Identifying a candidate with the required density of states near the Fermi level among crystals that contain tantalum

Which of 9 crystals that contain tantalum has a density of states near the Fermi level of 0.299 states/eV per atom, within 0.040 states/eV per atom? To answer this, candidates are calculated one after another using PBEsol in the unnamed plane-wave code.

Each candidate's mean atomic mass is known beforehand and is given in the table below.

```
candidate	structure	mean atomic mass (u)
Ta3W2	Fmmm	182
Ta3Pd	Pm-3n	162
TaWC2	Imm2	97
Ta2SiC	Pmc2_1	100
TiTa3C4	P4/mmm	80
TaCoCu	Imma	101
TaMoAsC	P3m1	91
TaNb2W5	I4/mmm	161
TaAg3	Cu3Au type	126
```

Earlier results for crystals that contain tantalum show that those with a higher mean atomic mass mostly have a higher density of states near the Fermi level, and this guides the choice of candidates.

The first candidate is TaAg3, whose density of states near the Fermi level comes out at 1.784 states/eV per atom. With the value above the target, a candidate with a lower mean atomic mass is needed, and TiTa3C4 (80 u) gives 0.325 states/eV per atom. That matches the target of 0.299 states/eV per atom to within tolerance, so this crystal is the one sought, found after two runs.